The biaxial strain in the (110) plane at which CsBr (CsCl type) reaches a target volume per atom

The task: find the biaxial strain in the (110) plane at which CsBr (CsCl type) has a volume per atom of 39.226 Å³, to within 0.100 Å³. We compute with PET-OMAD-S in UPET 0.3.1. The set of possible settings consists of -2.4, -1.2, 0, +1.2 and +2.4 % and nothing in between.

The search begins at 0 %, which gives 38.059 Å³. We know that stretching a crystal usually gives it more volume. With the current value too low, this points to +1.2 %, which yields 38.643 Å³.

Through the last two results, a straight line hits the target near +2.4 %. At +2.4 %, the nearest setting we can use, we get 39.244 Å³. This matches the target 39.226 Å³ within the tolerance, so no further run is needed. The search uses three runs.